## Screening crystals of space group Pm-3m that contain oxygen by bulk modulus

Goal: a bulk modulus of 334.71 GPa, within 9.00 GPa, among 13 crystals of space group Pm-3m that contain oxygen. Method: PBEsol in the unnamed code, applied to one candidate after another. The mean nearest-neighbour distance of every candidate is known from earlier calculations. Here they are.

| candidate | mean nearest-neighbour distance (Å) |
|---|---|
| Sc3InO | 2.38 |
| SrPb3O4 | 2.58 |
| La3InO | 2.71 |
| Sr3NiO4 | 2.47 |
| Ca3NbO4 | 2.31 |
| NbO | 2.10 |
| Ca3SnO | 2.58 |
| WO | 2.05 |
| Cd4S3O | 2.63 |
| Sr3MgO | 2.84 |
| La4O | 2.76 |
| Lu4O | 2.56 |
| TaO | 2.10 |

The trend holds within crystals of space group Pm-3m that contain oxygen. Earlier results link a larger mean nearest-neighbour distance to a lower bulk modulus in most cases. So the mean nearest-neighbour distance guides the choice.

The first candidate is Cd4S3O. Its bulk modulus comes out as 91.64 GPa. We are below the target. We pick a crystal with a smaller mean nearest-neighbour distance. That is WO, with 2.05 Å, and it gives 329.80 GPa. This is the crystal we wanted. No further candidates are needed.